Let's find which biaxial strain in the (0001) plane brings the mean nearest-neighbour distance of TiMoS4 (P-6m2) to 2.4219 Å, within 0.0010 Å. The calculations use r2SCAN+D3(BJ) in GPAW. Runs exist for -1, 0, +1 and +2 %. Those are the only settings we can pick from.

So first we try 0 %. That gives 2.4136 Å. The current value is too low. It is known that stretching a crystal usually moves its atoms apart. Following that, the next setting is +1 %, with a result of 2.4226 Å. Since this is within the tolerance of the target value, there is no need for another run.